This search looks for a crystal with a band gap of 4.0 eV, within 0.2 eV, among 12 crystals that contain oxygen. The band gap is calculated with mBJ in VASP, one candidate at a time. PBE was used for an earlier relaxation of the crystal structures.

The following table lists the mean atomic mass of the candidates, which is already known.

```
candidate  structure  mean atomic mass (u)
ZrSiO4       P-42_1m                  30.6
Mg3ZnO4         C2/m                  25.3
KNa2Nb3O9       P3m1                  33.9
SiGeO4          P2_1                  27.5
HfTi2SiO8       C2/m                  35.9
ZrSnPb2O6         Cm                  72.0
GeCO4             Cc                  24.8
GaInO3      P6_3/mmc                  46.5
CaZr2SnO6       Pmm2                  43.7
Si3GeO8          P-4                  23.7
Sc3AlO6           Cm                  25.8
VAg3O4          C2/c                  54.8
```

Earlier results cover crystals that contain oxygen. They show that a higher mean atomic mass mostly comes with a smaller band gap. The workflow uses this to pick candidates.

The first calculation is for SiGeO4. The band gap is 6.7 eV.

The result lies above the target. The search moves to a higher mean atomic mass. The next candidate is GaInO3, with 46.5 u. It yields 3.5 eV.

A straight line through the last two results puts the target at a mean atomic mass of about 43.5 u. Among the remaining candidates, CaZr2SnO6 comes nearest, at 43.7 u. It gives 3.9 eV.

This is the crystal the search was looking for. It was found after three runs.